### Locating a target value of formation energy among crystals of three elements

We sought, among 11 crystals of three elements, a crystal with a formation energy of -2.158 eV/atom, within 0.060 eV/atom. The formation energy was calculated for one candidate at a time with MACE-MPA-0 in MACE 0.3.16.

Each candidate's mean nearest-neighbour distance is already known from earlier calculations, and the values are tabulated as follows.

```
candidate	structure	mean nearest-neighbour distance (Å)
NaAgO2	C2/m	2.134
ZrTa3C4	C2/m	2.235
Fe3Ni2Pt	Cmmm	2.553
KNaAu2	P4/mmm	3.132
MgZn2Te3	P-3m1	2.896
Mg3CO	Cmme	2.222
NaS4I	I4_1/amd	2.368
HfNiSi	half-Heusler	2.497
FeCo3Pt4	P-4m2	2.611
Hf3CN2	Immm	2.266
NbBiO4	Cmmm	2.070
```

Previous results for crystals of three elements show a general tendency for the formation energy to be higher when the mean nearest-neighbour distance is larger, and candidates were chosen with this in mind.

1. We began with MgZn2Te3, obtaining a formation energy of -0.395 eV/atom.
2. As the result exceeds the target, we turned to NbBiO4, whose mean nearest-neighbour distance is smaller (2.070 Å). The calculated value is -2.116 eV/atom.

This crystal meets the requirement, and no further candidates were examined.